## Volume per atom of Sn (diamond) as a function of strain along [111] under uniaxial stress

This section describes a search for the strain along [111] under uniaxial stress that brings the volume per atom of Sn (diamond) to 35.9 Å³, within a tolerance of 0.1 Å³. All runs used PET-MAD-S 1.6 in UPET. The setting can take only the values -1.5, 0, +1.5 and +3 %, and no other values were available for the calculations.

Starting at -1.5 %, we obtain 35.3 Å³.

At this point the value is too low. It is known that stretching a crystal usually gives it more volume. Following this, we chose +1.5 %, which gives 35.9 Å³.

The result falls within the tolerance, which completes the search after two runs.